**Nb2Pd3Se8 (Pbam): setting the density by biaxial strain in the (001) plane**

Calculations in UPET 0.3.1 with PET-MAD-S 1.6 are used here. They should find the biaxial strain in the (001) plane at which Nb2Pd3Se8 (Pbam) reaches a density of 6.329 g/cm³, within 0.020 g/cm³. Each run must use one of the listed settings. These are -2, -1, 0, +1 and +2 %.

The search begins at 0 %, with a result of 6.131 g/cm³. Here the result is too low. It is known that stretching a crystal usually lowers its density. Following this, we try -2 %. It yields 6.317 g/cm³. This is within the tolerance. The search ends.